We want the biaxial strain in the (100) plane at which AlGaIn2As4 (Pmm2) has a mean nearest-neighbour distance of 2.502 Å, give or take 0.001 Å. I used PBEsol in GPAW 26.7.0 to find it. I can only run it at -2.4, -1.6, -0.8 and 0 %.

Starting at -2.4 %, I got 2.483 Å.
The current value is too low. The relevant fact here is that stretching a crystal usually moves its atoms apart. Following it, the next setting is -1.6 %. That run gives 2.493 Å.
A linear estimate through the last two runs points to about -0.88 %. -0.8 % is the nearest setting available, and it gives 2.503 Å.
This is close enough to 2.502 Å. The search ends after three runs.